Which of the crystals that contain strontium has the wanted shear modulus

We search 14 crystals that contain strontium for a shear modulus of 105 GPa, within 3 GPa. Candidates are calculated one by one with MACE-MPA-0 in MACE 0.3.16.

We already know the formation energies from earlier calculations. They are:

| candidate | structure | formation energy (eV/atom) |
|---|---|---|
| Sr3NbGaO7 | I4mm | -2.80 |
| SrEuTeSe | R3m | -1.89 |
| SrRuO3 | cubic perovskite | -1.89 |
| Sr2YInSe5 | Cmc2_1 | -1.60 |
| BaSr2Ti3O9 | P-3m1 | -3.27 |
| SrGa2 | P6/mmm | -0.51 |
| BaSrNb2O6 | P4/mmm | -2.91 |
| Sr2NbPbO6 | P4/mmm | -2.37 |
| Sr6Si2SO | C2/m | -1.11 |
| Sr4TeS3 | Pm-3m | -1.98 |
| SrO | zinc blende | -2.72 |
| Ba2SrZrSn2O9 | P3m1 | -2.69 |
| Sr2Au2AsP | P-6m2 | -0.92 |
| BaSr3Hg2Bi4 | Cm | -0.67 |

Among crystals that contain strontium, those with a higher formation energy mostly have a lower shear modulus, according to earlier results. The search follows this.

The first calculation, for SrRuO3, gives a shear modulus of 58 GPa.

This lies below the target. We move to a lower formation energy and pick BaSr2Ti3O9 (-3.27 eV/atom). It gives 107 GPa.

The target was 105 GPa, and this crystal meets it. We stop after two runs.